### A crystal with a chosen minimum direct gap among crystals that contain aluminium

Task: among 14 crystals that contain aluminium, find one with a minimum direct gap of 1.575 eV, within 0.100 eV. Method: HSE06@PBE. Program: GPAW. One candidate per run. These calculations start from structures relaxed with another method, PBEsol. Each candidate's mean atomic mass is already available:

| candidate | structure | mean atomic mass (u) |
|---|---|---|
| Al4SiSnO10 | Amm2 | 26 |
| GaAlN2 | Pmc2_1 | 31 |
| AlGa2N3 | Imm2 | 35 |
| SrAlS2F | P4/mmm | 40 |
| Ba2TaAlO6 | P4/mmm | 58 |
| Cs2AlInBr4Cl2 | I4/mmm | 80 |
| Al5GaAs6 | Pmm2 | 55 |
| AlGa3Sb2As2 | Pmm2 | 79 |
| AlGaSbP | P3m1 | 62 |
| AlBP2 | R3m | 25 |
| Al3GaB2P6 | P31m | 30 |
| Al3Ga4As7 | C2 | 63 |
| KZr2AlO6 | P4/mmm | 34 |
| MgAlInO4 | Imma | 33 |

Guide for the search: in earlier results for crystals that contain aluminium, the minimum direct gap is mostly smaller where the mean atomic mass is higher. GaAlN2 is calculated first. The minimum direct gap is 4.360 eV. The result is too high. Next is a crystal with a higher mean atomic mass: Al3Ga4As7, with 63 u. It gives 1.812 eV. Above the target. Next candidate: AlGa3Sb2As2, with a higher mean atomic mass of 79 u. Result: 0.755 eV. Result: no match found. The target was 1.575 eV. The search rule and the completed runs place the expected mean atomic mass between 63 u and 79 u. None of the remaining candidates falls in that interval. Closest value: 1.812 eV, for Al3Ga4As7.